Using Stillinger-Weber in LAMMPS, I searched for the biaxial strain in the (0001) plane that brings the in-plane stress of Zn4SeS3 (P3m1) to 2.7 GPa, within 0.3 GPa. The settings are limited to -2, -1, +1 and +2 %, so any run has to use one of them.

The search began at −2 %, with a result of −2.9 GPa.

The current value is too low. More stretching needs more tensile stress, so I chose +1 % as the next setting. It gave 1.2 GPa.

A linear estimate from the last two runs points to about +2.1 %. I used +2 %, the closest available setting, and it gave 2.5 GPa.

The value of 2.5 GPa at +2 % is close enough to 2.7 GPa. In total I needed three runs.

The runs described above appear in the table below, earliest first.

| strain (%) | in-plane stress (GPa) |
|---|---|
| −2 | −2.9 |
| 1 | 1.2 |
| 2 | 2.5 |